Using UPET with PET-MAD-S 1.6, several runs were made to find the share of Pt replaced by Ag at which PtSi (Pnma) has a lattice parameter b of 3.5661 Å, allowing a difference of 0.0006 Å. Calculations can only be carried out at the following settings: 0, 6.25, 12.5 and 25 %.

The first run, at 6.25 %, gives 3.5644 Å. The value is below the target. Since a single run does not show the direction, a second run at 12.5 % is needed, and it gives 3.5664 Å.

This value is within the tolerance, so 12.5 % is the answer, with 3.5664 Å. In total, two runs were needed. If the runs are interpolated, the setting for exactly 3.5661 Å comes out as about 11.56 %.